### Search among crystals that contain gallium for a target isotopically pure lattice thermal conductivity at 300 K

This search looked among 9 crystals that contain gallium for one with an isotopically pure lattice thermal conductivity at 300 K of 10 W/(m K), within 1 W/(m K). Candidates were calculated one after another using PET-OMat-S in UPET 0.3.1. Values of the Debye temperature were available from earlier calculations for all candidates. They are collected in the table below.

```
candidate           elastic Debye temperature (K)
AlGaBAs3 (P3m1)                             384.5
Ga2InAsP2 (P3m1)                            329.3
AlGa2SbAs2 (I-4m2)                          300.2
AlGaInAs3 (P3m1)                            291.8
Al3GaIn2P6 (P3m1)                           397.1
Ga2InSbAs2 (P3m1)                           240.4
AlGa2As2P (P3m1)                            364.6
GaIn2Cu3O6 (C2/m)                           383.3
AlGaBi2 (R3m)                               185.4
```

The choice of the next candidate was guided by earlier results for crystals that contain gallium: in these, a higher Debye temperature was mostly found together with a higher isotopically pure lattice thermal conductivity at 300 K. The first candidate was AlGa2SbAs2, with an isotopically pure lattice thermal conductivity at 300 K of 21 W/(m K). The result was above the target, and the next candidate was chosen with a lower Debye temperature. This was AlGaBi2 (185.4 K), which gave 11 W/(m K). This crystal met the target of 10 W/(m K) and was therefore the one sought.